At which biaxial strain in the (010) plane does the band gap of MgTa2SnO8 (Amm2) come to 2.554 eV, within a tolerance of 0.009 eV? Calculations with r2SCAN, carried out in VASP 6.6.1, are used to answer this. The crystal structures used in these calculations had previously been relaxed with PBE. Runs were possible at -1, -0.5, 0, +0.5 and +1 % only, and the discussion below is confined to these settings.

The search begins at 0 %, where the result is 2.623 eV. As the value exceeds the target and the direction of change is not yet known, a second run is carried out at +0.5 %. It gives 2.664 eV. The straight line defined by the last two results crosses the target at roughly −0.84 %. The run at −1 %, the nearest setting, gives 2.536 eV. As the target is enclosed by the results at −1 % and 0 %, the search continues at −0.5 %, which lies within this interval, and gives 2.581 eV. The results for the adjacent settings −1 % and −0.5 % bracket the target of 2.554 eV, and no setting lies between them. Since neither result is within the tolerance, the search concludes without success. The best available setting is −1 %, which gives 2.536 eV, while linear interpolation places the target at about −0.80 %.